Problem: at which biaxial strain in the (0001) plane does the volume per atom of WMoSe4 (P-6m2) reach 21.71 Å³, to within 0.06 Å³? We answer this with rev-vdW-DF2 calculations in CP2K 2026.2. Keep in mind that calculations are available only at -1.2, 0, +1.2 and +2.4 %, so the answer has to be one of these settings.

At 0 %, the first calculation yields 20.93 Å³. So far the result is too low. Recall that stretching a crystal usually gives it more volume. Following that, we try +1.2 % next and obtain 21.32 Å³. Fitting a straight line to the last two results suggests +2.4 %. Rounding to the nearest available setting, we run +2.4 % and get 21.70 Å³. That is close enough to the target of 21.71 Å³, and the search ends after three runs.